This search varies the biaxial strain in the (001) plane for YCuSO (Pmm2). The target is a volume per atom of 17.20 Å³, give or take 0.02 Å³. The calculations use r2SCAN in VASP. Runs are possible only at 0, +0.8, +1.6 and +2.4 %.

A run at 0 % comes first. It gives 17.09 Å³. So far the result is too low. Since stretching a crystal usually gives it more volume, the next run uses +1.6 %. The result is 17.32 Å³. By a linear estimate, the target lies at about +0.77 %. The next run is at +0.8 %, the nearest available setting. It yields 17.20 Å³. The tolerance is met, so the search ends. It took three runs in total.